The target for GaAs (zinc blende) is a density of 5.21 g/cm³, within 0.01 g/cm³. The setting to find is the strain along [111] under uniaxial stress, and HSE06 calculations in VASP 6.6.1 are used for it. Only a fixed set of settings can be run here: 0, +1.2, +2.4 and +3.6 %.

A first run at 0 % comes out at 5.25 g/cm³. We are too high at the moment. Since stretching a crystal usually lowers its density, +1.2 % is the sensible next step. It comes out at 5.21 g/cm³. That matches 5.21 g/cm³ within the tolerance, so no more runs are needed.